Finding a crystal with a given maximum atomic spin moment among crystals of four elements

The task is to pick, from 14 crystals of four elements, one with a maximum atomic spin moment of 2.355 μB, allowing 0.100 μB either way. The maximum atomic spin moment of each candidate is calculated with PBE in VASP 6.6.1, one at a time.

For each candidate, the mean nearest-neighbour distance is known from previous calculations. These values are collected here.

<table>
<tr><th>candidate</th><th>mean nearest-neighbour distance (Å)</th></tr>
<tr><td>NaLiV4O8 (F-43m)</td><td>1.9831</td></tr>
<tr><td>MnZnCrAl9 (P-6m2)</td><td>2.6007</td></tr>
<tr><td>CoIrW2Mo4 (Pm)</td><td>2.5246</td></tr>
<tr><td>Ti2TaNbO8 (Immm)</td><td>2.0103</td></tr>
<tr><td>MnGaPtRu (F-43m)</td><td>2.6433</td></tr>
<tr><td>Ti4CoNiCu2 (P4mm)</td><td>2.5558</td></tr>
<tr><td>Fe2Ni3Pd2Ir (Pmm2)</td><td>2.5384</td></tr>
<tr><td>ZnIn4CuO8 (F-43m)</td><td>2.0988</td></tr>
<tr><td>MgZn4CuO6 (P3m1)</td><td>1.9903</td></tr>
<tr><td>HfCr2AlN4 (P2/m)</td><td>2.1008</td></tr>
<tr><td>Ti2Mo2CN3 (P3m1)</td><td>2.1616</td></tr>
<tr><td>NdY2ClO4 (P4/mmm)</td><td>2.3801</td></tr>
<tr><td>ZrTi6CrC4 (P-6m2)</td><td>2.2437</td></tr>
<tr><td>FeCo3Pt3Mo (Pmm2)</td><td>2.6089</td></tr>
</table>

Our choice was guided by earlier results for crystals of four elements, which show that those with a larger mean nearest-neighbour distance mostly also have a larger maximum atomic spin moment.

The first candidate is MnGaPtRu, and its maximum atomic spin moment comes out as 3.452 μB.

That lies above the target, so we move to NdY2ClO4, which has a smaller mean nearest-neighbour distance of 2.3801 Å. The calculation gives 2.809 μB.

The last two results define a straight line, which meets the target at a mean nearest-neighbour distance of about 2.1943 Å. Of the remaining candidates, Ti2Mo2CN3 with 2.1616 Å is nearest to this, and it gives 0.463 μB.

That is too low. The next candidate should have a larger mean nearest-neighbour distance, so we choose ZrTi6CrC4, with 2.2437 Å, and obtain 2.533 μB.

In all, four runs were made. Read together with the rule behind the search, their results put the mean nearest-neighbour distance of the wanted crystal between 2.1616 Å and 2.2437 Å. No remaining candidate has a mean nearest-neighbour distance in that range, so the search ends without a result. The closest was ZrTi6CrC4, at 2.533 μB.